Looking through films that contain calcium for a set ionisation energy

Here are 12 films that contain calcium. We want one whose ionisation energy comes to 5.22 eV, within 0.20 eV. Candidates are calculated one after another with HSE06@PBE in GPAW 26.7.0. These calculations start from structures relaxed with PBE. The band gap of every candidate is known from previous calculations. Here they are.

\begin{tabular}{lrrr}
\hline
candidate & crystal structure & film & band gap (eV) \\
\hline
CaClF(11-20) & P6\_3/mmc & 5.9 Å & 6.402 \\
CaLiAs(10-10) & P-62m & 6.2 Å & 1.061 \\
CaSe(001) & rock salt & 11.9 Å & 3.378 \\
BaSr2CaO4(11-20) & – & 8 Å, Ca at the surface & 3.266 \\
CaBe2CS(11-20) & P3m1 & 3.4 Å & 1.758 \\
BaCaF4(11-20) & R-3m & 6.3 Å & 7.228 \\
Ca2PbO4(010) & Pbam & 19.8 Å & 2.652 \\
CaH2(100) & Pnma & 8.9 Å & 4.348 \\
CaSeO3(110) & Pnma & 7.8 Å & 5.573 \\
CaHF(110) & half-Heusler & 9.7 Å & 4.866 \\
CaO(001) & rock salt & 9.7 Å & 4.272 \\
Ca2BrF3(111) & – & 13 Å, Br at the surface & 5.410 \\
\hline
\end{tabular}

Past calculations on films that contain calcium point to a trend. A larger band gap mostly comes with a higher ionisation energy. This guides the choice of candidates.

We start with CaH2(100). The calculation gives 6.04 eV.

That is too high, so the next candidate should have a smaller band gap. The choice is CaSe(001), whose band gap is 3.378 eV. It gives 5.42 eV.

It lies within the tolerance, so this is the crystal that was sought. The search took two runs.